Our question is this: which biaxial strain in the (010) plane brings the density of LaGaO3 (Imma) to 7.254 g/cm³, to within 0.010 g/cm³? To find out, we run calculations with r2SCAN+D4 in the unnamed code. We can only run the calculations at the following settings: -0.75, 0, +0.75 and +1.5 %. Values in between are not available.

For a start, we try 0 %, which gives 7.285 g/cm³. So far the value is too high. Here some physics helps: stretching a crystal usually lowers its density. Following that, we try +1.5 % and get 7.163 g/cm³. Since the results at 0 % and +1.5 % are on either side of the target, we pick +0.75 %, between the two. This gives 7.224 g/cm³. Neither 0 % nor +0.75 % gets within the tolerance, even though the target of 7.254 g/cm³ lies between their results and no setting lies between them. We take +0.75 % as the closest, with 7.224 g/cm³. For a rough idea, a straight line between the two results meets the target at about +0.38 %.